The task: find the biaxial strain in its plane at which WMo2TeSeS4 (single layer) has a film height of 3.808 Å, give or take 0.009 Å. Each trial is a PET-OMAD-S calculation run in UPET. For this exercise, a calculation can be done at -3, -1.5, 0, +1.5 and +3 %, but not in between or beyond these values.

Our first try is at 0 %, and it comes out at 3.714 Å. We are below the target and need a second point to find the direction. At +1.5 %, the result is 3.669 Å.

A linear estimate from the last two runs puts the target at roughly −3.1 %. The nearest setting we can use is −3 %, which gives 3.812 Å. That is within the tolerance of the target, so no further runs are needed.